Locating a wanted band gap among crystals that contain zinc

The task in this entry is to find, among 12 crystals that contain zinc, one whose band gap is 2.487 eV within 0.200 eV. Each candidate is calculated separately with BLYP in VASP. Before these calculations I relaxed the crystal structures with a different method, PBEsol. Each candidate's mean atomic mass is given below. These values are known before the search starts.

```
candidate   structure  mean atomic mass (u)
NbZn2Fe        P4/mmm                  69.9
ZnCoPb2S4      P4/mmm                  83.4
YZnGaO4           R3m                  41.1
Zn2Al3GaO8       R-3m                  29.2
ScZn2Al3O8       R-3m                  27.5
TiZnGaIr        F-43m                  93.8
MnZn        CsCl type                  60.2
MnZnAs         P4/nmm                  65.1
ZnSnSbAs          R3m                  95.2
MnZn3Te3Se       Amm2                  89.1
MgZn3O4          Amm2                  35.6
Zn2Al3InO8       R-3m                  32.5
```

Among crystals that contain zinc, a higher mean atomic mass has mostly gone with a smaller band gap in earlier results. I let this guide which candidate to try.

NbZn2Fe comes first and gives 0.000 eV. That is too low, so I turn to a crystal with a lower mean atomic mass: Zn2Al3GaO8, whose mean atomic mass is 29.2 u. It gives 3.820 eV. A straight line through the last two results puts the target at a mean atomic mass of about 43.4 u. Of the candidates left, YZnGaO4 comes nearest with 41.1 u, and it gives 2.502 eV. This is the crystal I was looking for.